# Looking through crystals that contain carbon for the target elastic constant C12

Goal: find which of 10 crystals that contain carbon has an elastic constant C12 of 101.97 GPa, within 3.00 GPa. We calculate the elastic constant C12 one candidate at a time with PET-OMAD-S in UPET 0.3.1.

Earlier calculations supply the formation energy of the candidates. They appear in the following table.

| candidate | structure | formation energy (eV/atom) |
|---|---|---|
| Ti2MoCN2 | P3m1 | -1.216 |
| HfWSiC | R3m | -0.379 |
| NbWSiC | R3m | -0.241 |
| GaAgC | half-Heusler | 1.085 |
| HfNbC2 | P4/mmm | -0.848 |
| Ti2VC2N | P-3m1 | -1.189 |
| MoGeC2 | P3m1 | 0.531 |
| TaNb2VC4 | I-4m2 | -0.577 |
| In2TeC | R-3m | 0.613 |
| HfNbAlC | P-3m1 | -0.642 |

Within crystals that contain carbon, earlier results show that a higher formation energy mostly means a lower elastic constant C12. The search relies on this rule for these crystals only.

Starting candidate HfNbC2. Result: 203.29 GPa.

We need a lower value and turn to GaAgC, with a higher formation energy of 1.085 eV/atom. It returns 101.24 GPa.

This crystal is the one the search looks for, so it stops here.